### Locating a target density for PdPtSi2 (Pmn2_1) by scanning the biaxial strain in the (100) plane

Using VASP 6.6.1 at the PBEsol level, we search for the biaxial strain in the (100) plane that brings the density of PdPtSi2 (Pmn2_1) to 10.051 g/cm³ within 0.010 g/cm³. Runs are available at 0, +0.8, +1.6 and +2.4 % and at no intermediate values.

Starting from 0 %, the result is 10.088 g/cm³.

Because stretching a crystal usually lowers its density, a result that is too high points to +0.8 % as the next setting. This run gives 10.030 g/cm³. No setting meets the tolerance. The target of 10.051 g/cm³ lies between the results for the neighbouring settings 0 % and +0.8 %, yet neither is close enough. The closest is +0.8 %, with 10.030 g/cm³. A straight line between the two results reaches the target at about +0.51 %.